### BeS2 (Cccm): finding the biaxial strain in the (001) plane that gives a chosen band gap

We want to find the biaxial strain in the (001) plane at which BeS2 (Cccm) has a band gap of 1.01 eV, allowing a tolerance of 0.01 eV. The calculations use PBE+D3 in GPAW. Before these calculations, all structures were relaxed with PBEsol. Only the settings 0, +1.5, +3 and +4.5 % were available for the runs.

We begin at 0 %, which yields 1.10 eV.
The starting setting was at one end of the range, and the value it produced is too high. This leaves only settings on one side to try. We therefore continue with +1.5 %, which yields 1.05 eV.
Based on a linear estimate through the last two runs, the target should lie at about +2.7 %. At +3 %, the nearest available setting, the result is 1.01 eV.
The result is close enough to the target of 1.01 eV, and the search stops after three runs.